## Finding the pressure that gives SrSnO3 (cubic perovskite) a chosen lattice parameter a

The question is which pressure brings the lattice parameter a of SrSnO3 (cubic perovskite) to 4.027 Å, within 0.004 Å. Calculations with r2SCAN in VASP answer it. The available settings are 0, 2.5, 5 and 10 GPa. No others can be run.

First setting: 10 GPa. Result: 3.996 Å. The value so far is too low. It is known that pressure usually shortens the lattice parameters. This points to 5 GPa. The run there gave 4.029 Å. This is within the tolerance. The search ends. An interpolation between the runs places an exact 4.027 Å at about 5.30 GPa.